The question here is at which share of N replaced by C the density of states near the Fermi level of HfN (rock salt) reaches 0.311 states/eV per atom, within 0.008 states/eV per atom. We answer it with WC calculations in FLEUR. Structural relaxation was done beforehand with PBE. For this question the available settings are 0, 25, 50, 75 and 100 %. Intermediate values cannot be run.

Our starting point is 25 %, which gives 0.264 states/eV per atom. This is too low, and one run does not tell us which way to go, so a second run is made at 0 %. It gives 0.316 states/eV per atom. Since this is within the tolerance, we stop here. An interpolation between the runs suggests that exactly 0.311 states/eV per atom lies at about 2.4 %.